### Finding a crystal with the right formation energy among crystals that contain lead

Our goal is to find, among 13 crystals that contain lead, a crystal with a formation energy of 0.489 eV/atom, to within 0.100 eV/atom. The formation energy is calculated with LDA in Quantum ESPRESSO 7.5, one candidate at a time.

Each candidate's mean nearest-neighbour distance is already known from earlier calculations, and the table collects them:

<table>
<tr><th>candidate</th><th>mean nearest-neighbour distance (Å)</th></tr>
<tr><td>CdPbS2 (R3m)</td><td>2.57</td></tr>
<tr><td>Sc3AlPb (Pm-3m)</td><td>2.70</td></tr>
<tr><td>Tl3Pb (P6_3/mmc)</td><td>3.36</td></tr>
<tr><td>HfPbO3 (cubic perovskite)</td><td>2.21</td></tr>
<tr><td>HfTiPb2O6 (Fm-3m)</td><td>2.12</td></tr>
<tr><td>SiGePb2O8 (Pm)</td><td>1.91</td></tr>
<tr><td>CdPbTe2 (P3m1)</td><td>2.85</td></tr>
<tr><td>Nb6SiPb (Pm-3)</td><td>2.57</td></tr>
<tr><td>Al2Pb (antifluorite)</td><td>2.92</td></tr>
<tr><td>PbSe (rock salt)</td><td>3.02</td></tr>
<tr><td>SiSnPbC (P3m1)</td><td>2.35</td></tr>
<tr><td>PbSO3 (P2_1/m)</td><td>1.74</td></tr>
<tr><td>BaHf2PbO6 (P4/mmm)</td><td>2.21</td></tr>
</table>

We can use a trend from earlier results: among crystals that contain lead, the mean nearest-neighbour distance and the formation energy mostly rise together. So when the formation energy should be higher, we pick a candidate whose mean nearest-neighbour distance is larger.

First up is SiGePb2O8, with a formation energy of -1.721 eV/atom. As the result falls short of the target, Sc3AlPb, with a larger mean nearest-neighbour distance of 2.70 Å, is calculated next and gives 0.056 eV/atom. A straight line through the two latest results crosses the target at a mean nearest-neighbour distance of about 2.89 Å. So we pick Al2Pb, with 2.92 Å, and get 0.455 eV/atom. This is the crystal we were looking for, so the search ends here.